There are 15 crystals that contain fluorine to choose from. The target is a density of 3.882 g/cm³, with a tolerance of 0.100 g/cm³. The candidates are calculated one after another with PBEsol in Quantum ESPRESSO 7.5.

The following table gives the mean atomic mass of each candidate, which is already known.

| candidate | mean atomic mass (u) |
|---|---|
| Mn3CuF8 (P2/m) | 31.70 |
| BaAlBO3F2 (P-62c) | 32.64 |
| Ta3SbO8F4 (Fmmm) | 54.29 |
| K2MnCuF6 (Fm-3m) | 31.07 |
| K2LiF6 (P-62m) | 22.12 |
| TaO2F (P4/mmm) | 57.99 |
| ScAlTl2F8 (I4/mmm) | 52.72 |
| VOF (R-3m) | 28.65 |
| K2TeBrF6 (Fm-3m) | 39.97 |
| MgZnNF (P3m1) | 30.67 |
| Mg2MoN2F (P-6m2) | 31.93 |
| BaLiF3 (cubic perovskite) | 40.25 |
| YTeF (P4/nmm) | 78.50 |
| LaOF (P4/nmm) | 57.97 |
| Ba2IClF2 (P4mm) | 79.17 |

Among crystals that contain fluorine, a higher mean atomic mass mostly goes with a higher density. This is known from earlier results. It helps us choose the next candidate.

For the first run, I chose BaLiF3. Its calculated density is 5.343 g/cm³.

Since the value is too high, the search moves to a lower mean atomic mass. The next candidate is K2LiF6, with 22.12 u. It gives 2.636 g/cm³.

A linear estimate from the last two results gives a mean atomic mass of about 30.47 u. The closest remaining candidate is MgZnNF, at 30.67 u. Its result is 3.762 g/cm³.

I drew a straight line through the last two results. It meets the target at a mean atomic mass of roughly 31.58 u. Mn3CuF8 is nearest to this, with 31.70 u, and gives 4.281 g/cm³.

The last result is above the target. So I looked for a lower mean atomic mass. K2MnCuF6 has a mean atomic mass of 31.07 u and gives 3.825 g/cm³.

K2MnCuF6 gives 3.825 g/cm³, which is close enough to 3.882 g/cm³. The whole search used five runs.